Matching a wanted band gap among crystals of three elements

The question is which of 12 crystals of three elements has a band gap of 4.868 eV, within 0.100 eV. The band gap is calculated with HSE06 in the unnamed plane-wave code, for one candidate at a time. The crystal structures had been relaxed with PBEsol before these calculations.

The following table gives the mean atomic mass of every candidate. This property is known in advance.

```
candidate,structure,mean atomic mass (u)
GaCuO2,P3m1,41.3
Sc4GaN5,I4/m,32.0
AlGaBi2,R3m,128.7
GaAlSb2,P3m1,85.1
LiDySe2,R-3m,81.8
GaIn4As5,R3m,90.4
HfNbN2,P6_3/mmc,74.9
AgGeAs,P4_2/mmc,85.1
Ba2ZnH6,I4/mmm,38.5
GaInO3,R3c,46.5
B3Sb2P,P3m1,51.2
ZrTiO4,Pnc2,33.8
```

The choice is guided by earlier results. For crystals of three elements, those with a higher mean atomic mass mostly show a smaller band gap. The first candidate is GaAlSb2. Its band gap comes out as 0.853 eV. The result is too low. The next candidate is ZrTiO4, with a lower mean atomic mass of 33.8 u. It gives 4.799 eV. That matches the target. No further crystal needs to be checked.